I looked for a crystal among 12 crystals that contain chromium with an elastic constant C11 of 344 GPa, give or take 9 GPa. Each candidate was calculated in turn with CHGNet 0.3.0 in the chgnet package.

From earlier calculations I have the mean nearest-neighbour distance for every candidate:

| candidate | mean nearest-neighbour distance (Å) |
|---|---|
| CrB2 (P6/mmm) | 1.90 |
| CrReO6 (P4/mmm) | 1.86 |
| LuCrFeO4 (R3m) | 2.05 |
| CrSO6 (P4/mmm) | 1.68 |
| CrFe3O6 (R3) | 1.99 |
| CrIn6O12 (R-3) | 2.03 |
| CrMoO6 (P4/mmm) | 1.85 |
| CrN (rock salt) | 2.08 |
| MgCr2O4 (spinel) | 2.01 |
| NaCrS2 (P-3m1) | 2.54 |
| Cr3NiO6 (R3) | 1.98 |
| MgCrO3 (cubic perovskite) | 2.04 |

Earlier results for crystals that contain chromium show that those with a larger mean nearest-neighbour distance mostly have a lower elastic constant C11. I used this to guide the choice.

First candidate: LuCrFeO4, with 181 GPa.

Too low. I moved to CrSO6, whose mean nearest-neighbour distance is smaller at 1.68 Å, and got 347 GPa.

This crystal fits the target within the tolerance, and I stopped the search after two runs.